Task: tune the share of Sn replaced by Sb until SnO (sheet) has a film height of 2.349 Å, within 0.006 Å. All runs are PBEsol in GPAW. The available settings are limited to 0, 5.56, 12.5 and 25 %, and the answer must be sought among these.

We started at 12.5 % and got 2.435 Å. That is too high, and one run doesn't show which way to go, so we tried 5.56 % next. It gives 2.434 Å. Still not there, though the direction is right. At 0 % we get 2.351 Å. That matches 2.349 Å within the tolerance. Search finished.

Here are all the runs from above, in the order they were made:

| share replaced (%) | height (Å) |
|---|---|
| 12.5 | 2.435 |
| 5.56 | 2.434 |
| 0 | 2.351 |